### The pressure at which MgIrAs2 (R3m) reaches a chosen change in volume per atom

At which pressure does MgIrAs2 (R3m) have a change in volume per atom of -6.893 %, within 0.300 %? To find out, we run PBE calculations in VASP 6.6.1 at several settings. Calculations are available only at 1.5, 3, 4.5 and 6 GPa, so the answer has to be chosen from among these settings.

Starting at 4.5 GPa, the result is -5.522 %. Since the result is too high and a single point gives no direction, a second run at 3 GPa is needed. It yields -3.869 %.

Drawing a straight line through the last two results, we expect the target near 5.7 GPa. We therefore run at 6 GPa, the closest available setting, and obtain -7.053 %. That is close enough to the target, and the search is complete after three runs.

For reference, all of these runs are collected in the following table in the order they were made.

<table>
<tr><th>pressure (GPa)</th><th>change in volume (%)</th></tr>
<tr><td>4.5</td><td>-5.522</td></tr>
<tr><td>3</td><td>-3.869</td></tr>
<tr><td>6</td><td>-7.053</td></tr>
</table>